# GaIn3Se4 (I-42m): setting the density by changing the share of In replaced by Al

For GaIn3Se4 (I-42m), the share of In replaced by Al is changed until the density is 4.323 g/cm³, within 0.090 g/cm³. All runs are done with PET-OMat-S in UPET 0.3.1. Only the values 0, 33.3, 66.7 and 100 % can be sampled in the calculations.

At 66.7 %, the first run gives 4.539 g/cm³.
Too high so far. To find the direction, a second run is made at 100 %, giving 4.089 g/cm³.
The search stops here with no result within the tolerance. The neighbouring settings 66.7 % and 100 % bracket the target of 4.323 g/cm³. The closer one is 66.7 %, at 4.539 g/cm³. A linear estimate between them puts the target at about 83 %.